Question: which of 13 films that contain germanium has a work function of 5.162 eV, within 0.050 eV? The work function is calculated for one candidate at a time with PBE in GPAW. Earlier calculations give the following mean nearest-neighbour distance for the candidates.

| candidate | crystal structure | film | mean nearest-neighbour distance (Å) |
|---|---|---|---|
| NiPdGe2(010) | Pmn2_1 | 11.3 Å | 2.4406 |
| LiGe(110) | I4_1/a | 3.5 Å | 2.6163 |
| Ba3Al3SiGe2(10-10) | R32 | 6.6 Å | 2.7978 |
| VW2Si2Ge(110) | – | 9 Å, V at the surface | 2.5749 |
| Ru2SiGe(100) | P2_1 | 9.6 Å | 2.4534 |
| Re2SiGe(100) | P2_1 | 4.9 Å | 2.4704 |
| MnNi2Ge2(001) | Cmcm | 9.9 Å | 2.3868 |
| Si2Ge3C3(11-20) | P3m1 | 8.2 Å | 1.9310 |
| FeGe(10-10) | P6/mmm | 15.7 Å | 2.4511 |
| SiGe2Pb(010) | Pmn2_1 | 8.5 Å | 2.4866 |
| Co2SiGe(100) | P2_1 | 4.5 Å | 2.3488 |
| MoGeO4(010) | Cmmm | 13.4 Å | 1.9120 |
| TiSiGe(001) | C2/c | 4.3 Å | 2.5324 |

Guide for the search: in films that contain germanium, earlier results pair a larger mean nearest-neighbour distance mostly with a smaller work function.

The first candidate, FeGe(10-10), gives 4.461 eV. Being below the target, this result points to a crystal with a smaller mean nearest-neighbour distance. Co2SiGe(100), whose mean nearest-neighbour distance is 2.3488 Å, gives 4.532 eV. Since the value is below the target, Si2Ge3C3(11-20) follows, with its smaller mean nearest-neighbour distance of 1.9310 Å. It gives 4.586 eV. A smaller mean nearest-neighbour distance should raise the result. Candidate MoGeO4(010) (1.9120 Å) gives 5.186 eV. The target was 5.162 eV, and this crystal meets it. Search stopped after four runs.